## The hunt through crystals that contain oxygen for a given density

The goal is a crystal with a density of 10.350 g/cm³, within 0.200 g/cm³, from a pool of 11 crystals that contain oxygen. Calculations with vdW-DF, run in SIESTA, check the candidates one by one. The mean atomic masses of all candidates are known from the start:

| candidate | mean atomic mass (u) |
|---|---|
| Sr2ZrRuO6 (I4/m) | 46.35 |
| WO2 (rutile) | 71.95 |
| PbTiO3 (cubic perovskite) | 60.61 |
| YTaO4 (C2/c) | 55.64 |
| Li2NbMn3O8 (C2/m) | 28.54 |
| Li2TaMn3O8 (C2/m) | 34.83 |
| LiTaO3 (R3c) | 47.18 |
| MgAl2O4 (Imma) | 20.32 |
| Ca2ZrTiO6 (Fm-3m) | 31.52 |
| LaAlO3 (I4/mcm) | 42.78 |
| MgTaO3 (cubic perovskite) | 50.65 |

A pattern from earlier results for crystals that contain oxygen helps here: those whose mean atomic mass is higher mostly have a density that is higher.

The search starts with LaAlO3, whose density turns out to be 6.170 g/cm³. The value is below the target, so the next choice is WO2, with a higher mean atomic mass of 71.95 u, and it gives 10.332 g/cm³. This is the crystal the search was looking for, found after two runs.